Screening minimum direct gaps of crystals that contain nitrogen

Using PBEsol in Quantum ESPRESSO 7.5, candidates from 15 crystals that contain nitrogen are calculated one after the other until one has a minimum direct gap within 0.100 eV of 2.240 eV. For guidance, the table gives the known mean atomic mass of every candidate.

```
candidate   structure  mean atomic mass (u)
Zr3Si3N8           C2                    34
Sc2Al2GaN5       Imm2                    28
MgZrAl4N6          Cm                    26
AlGa5In2N8         Cm                    45
GaAlN2             C2                    31
NbNO           I4_1md                    41
YAlIn2N4         Cmmm                    50
LaCN2Cl        P2_1/m                    43
SiGe3Sn2N8       C2/m                    43
Li5NCl2          R-3m                    15
Sc2GaInN4      I4/mmm                    41
Sc4InN5          Immm                    36
InAlN2         Pca2_1                    42
SnH5CI3N2        Amm2                    45
ScAl2InN4        Imma                    34
```

Within crystals that contain nitrogen, earlier results mostly pair a higher mean atomic mass with a smaller minimum direct gap. The selection follows this.

1. The search starts with YAlIn2N4, whose minimum direct gap comes out at 0.479 eV.
2. With the value too low, Zr3Si3N8 comes next for its lower mean atomic mass of 34 u, and it gives 1.544 eV.
3. The linear estimate from the last two results is a mean atomic mass of about 24 u. Of the crystals left, MgZrAl4N6, at 26 u, is nearest, and it gives 3.457 eV.
4. A linear estimate from the last two results places the target near a mean atomic mass of 31 u. The closest remaining candidate is GaAlN2 (31 u), which gives 2.191 eV.

Found it. This crystal meets the tolerance after four runs.